## Search over share of Cl replaced by I for a target density of RbCl (rock salt)

Search over share of Cl replaced by I for RbCl (rock salt). Target density: 3.626 g/cm³ within 0.040 g/cm³. Each run is a PBEsol calculation in Quantum ESPRESSO. The choice is limited to 0, 25, 50, 75 and 100 %. Runs at other settings are not possible.

Run 1, at 0 %: 2.868 g/cm³. An extreme setting was used for the first run. The value it gave was too low. The search can only move one way from there. 25 % came next. It gave 3.049 g/cm³. The last step went the right way but not far enough. The next run is at 75 %. It gives 3.437 g/cm³. The last two points on a straight line give about 99 % for the target. The run goes to 100 %, the nearest option, and gives 3.637 g/cm³. This lies within the tolerance. The search ends.